The thickness of a film with (11-20) faces at which the surface energy of Si3GeC2 (P3m1) reaches 0.943 J/m², within 0.010 J/m², is sought by calculations with PBEsol in VASP. Runs are restricted to 4.9, 6.5, 8.1 and 9.8 Å.

A first run is made at 9.8 Å and gives 0.844 J/m².

8.1 Å was chosen next and gave 0.936 J/m². It was selected because the first run, made at an extreme setting, gave a value that was too low, which leaves only the settings on one side.

This lies within the tolerance of the target, and the search is stopped here.